# Finding the pressure that gives H2C3S2 (P2_1/c) a chosen volume per atom

Using rVV10 in the unnamed code, we look for the pressure at which H2C3S2 (P2_1/c) has a volume per atom of 11.48 Å³, give or take 0.10 Å³. Only the settings 0, 1.5, 3, 4.5 and 6 GPa can be used for runs.

We start at 0 GPa and obtain 13.57 Å³. The current value is too high. Since pressure lowers the volume per atom, the next setting has to lie on the side that corrects this, which is 1.5 GPa. It gives 12.55 Å³. Drawing a straight line through the last two results, we expect the target near 3.1 GPa. We run the closest available setting, 3 GPa, and get 11.92 Å³. Fitting a straight line to the last two runs places the target at about 4.0 GPa. We take 4.5 GPa, the nearest available setting, which yields 11.46 Å³. Since this is close enough to 11.48 Å³, within the tolerance, no further runs are needed. The search took four runs in total.